### Tuning of ScGaN2 (P3m1) toward a target mean nearest-neighbour distance by means of the biaxial strain in the (11-20) plane

Calculations with PET-OMAD-S, performed in UPET, are used to find the biaxial strain in the (11-20) plane that brings the mean nearest-neighbour distance of ScGaN2 (P3m1) to 2.0018 Å within 0.0009 Å. Runs can be carried out at 0, +1, +2 and +3 % and at no other settings.

Starting at 0 %, the calculation yields 1.9830 Å.
It is known that stretching a crystal usually moves its atoms apart. With the value so far too low, +2 % was therefore calculated next, giving 1.9952 Å.
The straight line through the two latest values crosses the target at roughly +3.1 %. Accordingly, +3 % is chosen as the nearest available setting, and 2.0020 Å is obtained.
The result therefore agrees with the target of 2.0018 Å within the tolerance, so no further runs were made. In total, three runs were required.